Search among crystals of space group Imma for a given band gap

Among 10 crystals of space group Imma, one with a band gap of 2.5 eV, within 0.1 eV, was sought by calculating candidates in sequence with VASP and r2SCAN+rVV10. I took the structures from an earlier relaxation with r2SCAN. Below, each candidate is listed with its mean atomic mass, which is already known.

| candidate | mean atomic mass (u) |
|---|---|
| MgZnO2 | 30 |
| Si2GeN4 | 26 |
| LaZrNO2 | 55 |
| KPbP | 92 |
| AlCuPt | 95 |
| HfSi2N4 | 42 |
| AgBiI4 | 137 |
| SiGe2 | 58 |
| Si2SnN4 | 33 |
| ZrVW | 109 |

Among crystals of space group Imma, a higher mean atomic mass has mostly gone with a smaller band gap in earlier results. This guided the choice of candidates.

I began with LaZrNO2, which gave 2.3 eV. To bring the value up, I chose HfSi2N4, whose mean atomic mass is lower at 42 u. Its result was 1.1 eV. The result for HfSi2N4 moved away from the target, against the rule of thumb, so the mean atomic mass is not all that counts. To bring the value up, I chose Si2GeN4, whose mean atomic mass is lower at 26 u. Its result was 2.4 eV. This crystal is the one that was sought, and the search ended after three runs.